10 crystals that contain lanthanum. Looking for a formation energy of −1.5532 eV/atom (within 0.1000 eV/atom). One calculation per candidate, r2SCAN+rVV10 in the unnamed code.

The table lists the mean nearest-neighbour distance for each candidate. These values come from earlier calculations.

| candidate | structure | mean nearest-neighbour distance (Å) |
|---|---|---|
| LaVSe4 | P-6m2 | 2.749 |
| Ba2LaNbO6 | C2/m | 2.174 |
| LaLuTa2S8 | Cm | 2.432 |
| Ba2LaTaO6 | R-3 | 2.177 |
| La2Si2O7 | Fd-3m | 1.954 |
| SrLaTi2O6 | I-42m | 2.089 |
| La2BeSb2Se | P-6m2 | 2.718 |
| La3ScO6 | Cm | 2.218 |
| LaPbPI2 | P-6m2 | 3.100 |
| LaSc2GaO6 | R3 | 2.044 |

For crystals that contain lanthanum, a larger mean nearest-neighbour distance mostly goes with a higher formation energy. That is from earlier results. We use it to pick the next candidate.

First calculation, SrLaTi2O6: −3.5963 eV/atom.

Under target, so larger mean nearest-neighbour distance next. Candidate La2BeSb2Se, mean nearest-neighbour distance 2.718 Å. Result: −0.8370 eV/atom.

Linear estimate for mean nearest-neighbour distance: 2.555 Å. LaLuTa2S8 is closest among those left, with 2.432 Å. Value −1.5524 eV/atom.

This crystal is the one we wanted. Search done after three runs.